Target: volume per atom of AlGa3P4 (Pmm2) equal to 20.23 Å³ (tolerance 0.01 Å³). Varied: strain along [001] under uniaxial stress. Method: PBE+D3(BJ), CP2K 2026.2. No runs are provided outside the set -3, -2, -1 and 0 %.

Run 1: -3 %, result 20.09 Å³. Value so far: too low. Physically, stretching a crystal usually gives it more volume. The search therefore moves to -2 %, with the result 20.16 Å³. From the last two points, a straight line predicts the target at about -1.0 %. Running at -1 %, the nearest available value, gives 20.23 Å³. This is within the tolerance, and the search ends.